The workflow varies the biaxial strain in the (001) plane for HfTeF2 (P4/mmm). It stops when the calculated maximum zone-centre phonon frequency without LO shift is within 8 cm⁻¹ of 350 cm⁻¹. All runs use PET-MAD-S 1.6 in UPET 0.3.1. Runs are possible only at the following settings: -2, -1, 0, +1 and +2 %.

The search starts at 0 %. The result is 395 cm⁻¹.

This value is too high. A single run does not show which direction lowers it. A second run is therefore made at +1 %. It gives 353 cm⁻¹.

This value lies within the tolerance. The search is complete after two runs.